The search covers 12 crystals of space group P-3m1 and seeks a formation energy of -2.88 eV/atom, within 0.10 eV/atom. Each step is one SevenNet-0 calculation in SevenNet 0.13.0. Each candidate's mean nearest-neighbour distance, as found in earlier calculations, is given in the table.

| candidate | mean nearest-neighbour distance (Å) |
|---|---|
| Zr2MoN3 | 2.244 |
| Co2NiRu3 | 2.484 |
| BaSr2Zr3O9 | 2.263 |
| Nb3SnPb2O9 | 2.192 |
| LuScO3 | 2.172 |
| Mg3P2 | 2.588 |
| Ba3Sc2HfO9 | 2.269 |
| MnFe2Ni9 | 2.499 |
| HfMnIn2Si2 | 2.843 |
| YScGa2O6 | 2.006 |
| CoNi2Sn6 | 2.691 |
| Hf2CO | 2.281 |

Guide: among crystals of space group P-3m1, earlier results link a larger mean nearest-neighbour distance with a higher formation energy in most cases.

The first candidate is CoNi2Sn6. Its formation energy comes out as -0.16 eV/atom. The value exceeds the target, so the choice moves to a smaller mean nearest-neighbour distance. LuScO3 (2.172 Å) gives -3.54 eV/atom. The last two results give a linear estimate of about 2.273 Å for the mean nearest-neighbour distance. Among the rest, Ba3Sc2HfO9 (2.269 Å) is nearest. It gives -3.03 eV/atom. Drawing a straight line through the last two results gives a mean nearest-neighbour distance of about 2.298 Å. The closest remaining crystal is Hf2CO, at 2.281 Å, with -1.75 eV/atom. After four runs, the search ends without a match. The results so far and the rule that guided the search put the wanted mean nearest-neighbour distance between 2.269 Å and 2.281 Å, but no untried candidate falls in that range. The closest result was that of Ba3Sc2HfO9, at -3.03 eV/atom.